# Which biaxial strain in the (001) plane gives GeSnO2 (P4/nmm) the wanted density

We search for the biaxial strain in the (001) plane that brings the density of GeSnO2 (P4/nmm) to 5.90 g/cm³, allowing 0.01 g/cm³, using rev-vdW-DF2 in VASP. Calculations can be done at -1.5, -0.75, 0, +0.75 and +1.5 % only, which sets the resolution of the answer.

We start at +0.75 % and obtain 5.72 g/cm³. So far the result is too low. It is known that stretching a crystal usually lowers its density. This points to -0.75 % as the next setting, which yields 5.84 g/cm³.

From the last two runs, a linear estimate gives -1.50 %. At -1.5 %, the closest available setting, the result is 5.90 g/cm³. With this, the target is met and the search is complete.